At which pressure does the mean nearest-neighbour distance of HfNbNi2 (P4/mmm) come to 2.654 Å, within 0.002 Å? We answer this with PBEsol calculations in Quantum ESPRESSO 7.5. We can only run the calculation at 0, 3, 6 and 9 GPa.

We start at 9 GPa, which gives 2.629 Å. The value so far is too low. Since pressure usually brings the atoms closer together, the next setting to try is 3 GPa, which gave 2.653 Å. That is inside the tolerance for a target of 2.654 Å, so we stop after two runs.